Calculations with PET-OMAD-S (UPET) were run on one candidate after the other to find which of 11 point defects in crystals that contain aluminium has a substitution energy of 0.850 eV, with a tolerance of 0.060 eV. Earlier calculations provide the change in volume per atom of each candidate, as given in the table below.

```
candidate	crystal structure	defect	change in volume (%)
Al4CuRu	R-3m	In-doped, cell of 24 atoms	1.4
AlGaBiAs	R3m	Pb-doped, cell of 28 atoms	2.3
Al4Ga4Sb5As3	Cm	Sn-doped, cell of 32 atoms	1.5
AlRu	CsCl type	Ge-doped, cell of 32 atoms	0.0
ZnAl4Pd	I222	Mg-doped, −1.2% biaxial strain in the (100) plane, cell of 24 atoms	1.3
AlNi	R-3m	Hg-doped, cell of 32 atoms	1.6
Al3In4Sb7	Cm	Ge-doped, cell of 42 atoms	-0.8
InAlSb2	R3m	Cd-doped, cell of 28 atoms	0.9
HfAl3	I4/mmm	Zr-doped, cell of 32 atoms	0.2
Sc4Al2GaInN8	P2/m	Zn-doped, cell of 32 atoms	1.9
Al2Co	P2/m	Si-doped, cell of 24 atoms	-0.7
```

In earlier results for point defects in crystals that contain aluminium, a larger change in volume per atom usually came with a higher substitution energy. Candidates were selected with this in mind.

For Si-doped Al2Co, the first candidate, the result is −0.157 eV.

Since the value falls short, a candidate with a larger change in volume per atom comes next. That is Zr-doped HfAl3 (0.2 %), which gives −0.375 eV.

This step, to Zr-doped HfAl3, took the result away from the target despite the rule of thumb, and the change in volume per atom is therefore not all that matters. Since the value is below the target, the next choice is Hg-doped AlNi, whose change in volume per atom is larger at 1.6 %. The result is 1.382 eV.

A linear estimate from the last two results places the target near a change in volume per atom of 1.2 %, so Mg-doped ZnAl4Pd, at 1.3 % the closest among those left, is calculated next. It yields 0.815 eV.

Hence this crystal is the one being looked for, and no further candidates need to be examined.